The question is at which biaxial strain in the (0001) plane the elastic constant C13 of CaMg2N2 (P-3m1) comes to 66 GPa, within 1 GPa. The runs use PBEsol in Quantum ESPRESSO. Only the settings -2.4, -1.6, -0.8 and 0 % can be computed.

Run 1 is at 0 %. It gives 56 GPa. Run 1 was at an end of the available range. The value was too low. The search continues on the one remaining side. Setting −0.8 % gives 59 GPa. Drawing a straight line through the last two results points to about −2.67 %. The next run is at −2.4 %, the nearest possible. It gives 66 GPa. The target 66 GPa is met within the tolerance. The search ends here.